The question here is what biaxial strain in the (10-10) plane brings the mean nearest-neighbour distance of SiSn7 (P3m1) to 2.722 Å, within 0.001 Å. Runs with GFN1-xTB in tblite 0.8.0 are used to find it. Calculations exist at -0.75, 0, +0.75 and +1.5 %. Settings in between were not run.

The first run, at 0 %, gives 2.730 Å. We know that stretching a crystal usually moves its atoms apart. With the value so far too high, the next run is placed at -0.75 %. It gives 2.722 Å. Since this falls within the tolerance, the search is complete.